Finding the biaxial strain in the (0001) plane that gives MoS2 (P6_3/mmc) the required band gap

This search finds the biaxial strain in the (0001) plane that brings the band gap of MoS2 (P6_3/mmc) to 1.29 eV, with a tolerance of 0.01 eV. All runs were done with G0W0@PBE in ABINIT. Before these calculations, all structures had been relaxed with PBE+D3(BJ). For this question, the choice is limited to -4.5, -3, -1.5 and 0 %, since those are the only settings at which runs are possible.

At 0 %, the result is 1.25 eV.

Starting from an extreme setting, the first result was too low. Settings on that side are exhausted by definition, so we move inward to -1.5 %. The result there is 1.29 eV. That result is close enough to the target, and the search ends.